Among 16 crystals that contain gallium, one with a transverse speed of sound of 4.0 km/s, within 0.1 km/s, is sought. The transverse speed of sound is obtained with r2SCAN in VASP 6.6.1, one candidate per run.

For each candidate, the volume per atom from earlier calculations is given below.

| candidate | structure | volume per atom (Å³) |
|---|---|---|
| AlGa2As3 | I-4m2 | 22.8 |
| AlGa3SbP3 | Amm2 | 22.4 |
| GaAl3N4 | P-43m | 10.7 |
| AlGaInSb3 | P3m1 | 31.2 |
| GaHgSbTe | R3m | 32.0 |
| GaInCu2O4 | P-3m1 | 12.3 |
| Ga3SbAs2 | P3m1 | 24.8 |
| ScGaO3 | R3c | 10.7 |
| GaAlN2 | P-4m2 | 10.9 |
| MnGa2 | P4/mmm | 16.3 |
| Ga3AsP2 | Imm2 | 21.0 |
| AlGa2N3 | I-4m2 | 11.1 |
| Ga4SeC2S | I-4 | 16.4 |
| Ga2TeSeS | Cc | 27.5 |
| GaAlP2 | P3m1 | 20.4 |
| GaAl3As4 | P-43m | 22.8 |

The candidates are crystals that contain gallium. For such crystals that contain gallium, earlier results link a larger volume per atom with a lower transverse speed of sound in most cases. The choice relies on this link.

For the first candidate, Ga2TeSeS, the transverse speed of sound comes out as 2.1 km/s. Since the value is below the target, a crystal with a smaller volume per atom is chosen next. This is MnGa2 (16.3 Å³), which gives 3.0 km/s. The value falls short of the target, so the search moves to a smaller volume per atom. ScGaO3, at 10.7 Å³, gives 4.1 km/s. The result matches the target of 4.0 km/s within the tolerance, so this crystal is the one sought.